Task: among 12 crystals that contain germanium, find one with an effective electron mass of 0.693 mₑ ± 0.040 mₑ. Candidates are calculated one by one with r2SCAN in VASP. The crystal structures had been relaxed beforehand with r2SCAN+rVV10.

Earlier calculations give the minimum direct gap of all candidates. They are collected in the following table.

```json
[
  {"candidate": "In2Ge2S5", "structure": "P-3m1", "minimum direct gap (eV)": 0.9},
  {"candidate": "Sc4GeTe7", "structure": "P-3m1", "minimum direct gap (eV)": 1.2},
  {"candidate": "GeBi3SbS7", "structure": "P3m1", "minimum direct gap (eV)": 0.8},
  {"candidate": "Lu2Ge2O5", "structure": "P-3m1", "minimum direct gap (eV)": 1.0},
  {"candidate": "Ge5Sn3Se8", "structure": "P1", "minimum direct gap (eV)": 1.1},
  {"candidate": "ZnGeO2", "structure": "P4mm", "minimum direct gap (eV)": 2.2},
  {"candidate": "Ge2Sn2Se3S", "structure": "Pm", "minimum direct gap (eV)": 1.0},
  {"candidate": "Mg2ZnGe3O6", "structure": "Pm", "minimum direct gap (eV)": 2.0},
  {"candidate": "GeSnSb4Te8", "structure": "C2/m", "minimum direct gap (eV)": 0.4},
  {"candidate": "Ge2Bi2Se5", "structure": "P-3m1", "minimum direct gap (eV)": 0.6},
  {"candidate": "CdGePb2O4", "structure": "I4mm", "minimum direct gap (eV)": 0.8},
  {"candidate": "GeSnS3", "structure": "P2_1/c", "minimum direct gap (eV)": 1.9}
]
```

For crystals that contain germanium, a larger minimum direct gap has mostly been found together with a larger effective electron mass in earlier results. The next candidate was selected on this basis.

For GeSnSb4Te8, taken first, the effective electron mass is found to be 0.097 mₑ. Since the result is too low, Sc4GeTe7 follows, its minimum direct gap being larger at 1.2 eV. It gives 0.667 mₑ. This crystal is the one sought, and the search ends here.